**Finding a crystal with a given substitution energy among arsenic-doped crystals**

Below, 15 arsenic-doped crystals are examined one at a time until one has a substitution energy within 0.200 eV of 4.189 eV. Each substitution energy is calculated with PBEsol in the unnamed code.

Earlier calculations give the change in volume per atom for every candidate, as shown in the following table.

| candidate | crystal structure | defect | change in volume (%) |
|---|---|---|---|
| BaAl2Se2S2 | Cccm | As-doped, cell of 28 atoms | 0.5 |
| CdCu2SnTe2Se2 | Fmm2 | As-doped, cell of 32 atoms | -1.5 |
| CdO | rock salt | As-doped, cell of 32 atoms | 4.3 |
| In2S3 | R-3c | As-doped, cell of 30 atoms | 1.2 |
| Ga2Ag2TeS3 | C2 | As-doped, cell of 32 atoms | 0.7 |
| Mg3Pb4Se4S3 | R3m | As-doped, cell of 42 atoms | -0.4 |
| VW3Si6Ge2 | C2/m | As-doped, cell of 36 atoms | 0.5 |
| Sn3Te2Se | P-3m1 | As-doped, cell of 24 atoms | -1.0 |
| MnNiP | P-62m | As-doped, cell of 27 atoms | 1.3 |
| GaIn3GeTe5 | Imm2 | As-doped, cell of 30 atoms | -1.7 |
| Ga2S3 | Cc | As-doped, cell of 40 atoms | 0.4 |
| W5Si6Ge4 | Cm | As-doped, cell of 30 atoms | 0.2 |
| PbTiO3 | P4mm | As-doped, cell of 30 atoms | 9.3 |
| Ni2Pd2SiGe3 | Pm | As-doped, cell of 32 atoms | 0.9 |
| Bi3SbSe3 | P2_1/m | As-doped, cell of 28 atoms | 0.3 |

We rely on a trend seen in earlier results for arsenic-doped crystals. Those with a larger change in volume per atom mostly have a higher substitution energy.

First we calculate As-doped Sn3Te2Se, which gives 0.808 eV. Since the value falls short of the target, As-doped CdO was taken next because of its larger change in volume per atom of 4.3 %. The result is 4.296 eV. So this is the crystal that was looked for, and no further candidates need to be checked.